Sought here is the biaxial strain in the (001) plane at which AlAgSeS (I2_12_12_1) attains a density of 4.369 g/cm³, within 0.005 g/cm³, as calculated with PBE in VASP 6.6.1. At present, runs can be set up at -3, -2, -1 and 0 % only.

At -2 %, the first run gives 4.430 g/cm³. So far the value is too high. Since stretching a crystal usually lowers its density, the next setting lies on the side that corrects this, and -1 % gives 4.400 g/cm³. From a linear estimate through the last two runs, the target lies at about 0.0 %. The closest setting, 0 %, gives 4.372 g/cm³. That is close enough to 4.369 g/cm³, so the search stops after three runs.